## HfSnTe2Se2 (C2): density against strain along [100] under uniaxial stress

At which strain along [100] under uniaxial stress does the density of HfSnTe2Se2 (C2) reach 5.18 g/cm³, within 0.01 g/cm³? Calculations with PBE in VASP 6.6.1 answer this. We can run at -1.5, -0.75, 0, +0.75 and +1.5 %. No other settings are possible.

First run: at -0.75 %, the value is 5.15 g/cm³. So far the result is too low. Since stretching a crystal usually lowers its density, the next run uses -1.5 %. The result is 5.18 g/cm³. The result lies within the tolerance. No further runs are needed.